For AlBN2 (P-3m1), which pressure gives a density of 2.465 g/cm³, to within 0.010 g/cm³? Calculations with PBE+D3(BJ), run in GPAW, will tell us. Calculations are possible at 0, 1.5, 3, 4.5 and 6 GPa, but not at any setting in between.

A first run at 1.5 GPa yields 2.355 g/cm³. The value so far is too low. Since pressure raises the density, the next setting should be 4.5 GPa, which gives 2.508 g/cm³.

From a straight line through the two most recent points, the target lies near 3.7 GPa. At 3 GPa, the nearest available setting, the result is 2.438 g/cm³. Although 2.465 g/cm³ falls between the results for 3 GPa and 4.5 GPa, neither is close enough, and there is no setting between them to try. We therefore report 3 GPa, at 2.438 g/cm³, as the closest. Interpolating linearly between the two suggests the target would be reached at about 3.6 GPa.